### Finding the pressure that gives WMo3Se2S6 (Cm) a chosen density

For WMo3Se2S6 (Cm), we look for the pressure that gives a density of 6.465 g/cm³, to within 0.030 g/cm³. Each run is an r2SCAN+D3(BJ) calculation in GPAW 26.7.0. We can carry out runs at 0, 1.5, 3 and 6 GPa and at no other settings.

The first run, at 0 GPa, gives 6.143 g/cm³. So far the value is too low. Physics gives a clear hint here: pressure raises the density. Following that hint, we move to 1.5 GPa and obtain 6.322 g/cm³. By a straight-line estimate from the two latest runs, we need about 2.7 GPa. The closest setting is 3 GPa, which gives 6.465 g/cm³. The search is finished, since this value is close enough to 6.465 g/cm³. It took three runs.